The question is which of 10 crystals that contain barium has a band gap of 3.8 eV, within 0.2 eV. I calculated candidates one at a time using PBEsol+D3(BJ) in GPAW 26.7.0. The crystal structures were relaxed with r2SCAN before these calculations. I had the mean atomic mass for every candidate beforehand. Here it is:

| candidate | mean atomic mass (u) |
|---|---|
| BaSrSn2Se6 (Imm2) | 93.62 |
| BaGeH2O4 (I-42d) | 34.50 |
| Ba2CuHgO4 (P4/mmm) | 75.35 |
| BaGaBO4 (Pnma) | 40.27 |
| BaCaGe2H4O8 (I-4) | 28.42 |
| K2BaMgP2O8 (P-3m1) | 30.70 |
| CsBaI3 (Pnma) | 130.19 |
| Ba4ZnCu2HgO8 (I4/mmm) | 66.90 |
| BaPb3 (R-3m) | 189.73 |
| Ba2CdS3 (Pnma) | 80.54 |

In earlier results for crystals that contain barium, the band gap is mostly smaller when the mean atomic mass is higher. This trend guides the choice.

I began with BaCaGe2H4O8 and got 4.2 eV. Above the target, so I went to a higher mean atomic mass. BaGeH2O4 (34.50 u) gives 4.3 eV. For BaGeH2O4 the value went the wrong way despite its mean atomic mass. The rule of thumb does not hold every time, and I carried on. To bring the value down I chose BaGaBO4, with a higher mean atomic mass (40.27 u). It gives 3.7 eV. This crystal fits the target within the tolerance, and I stopped the search after three runs.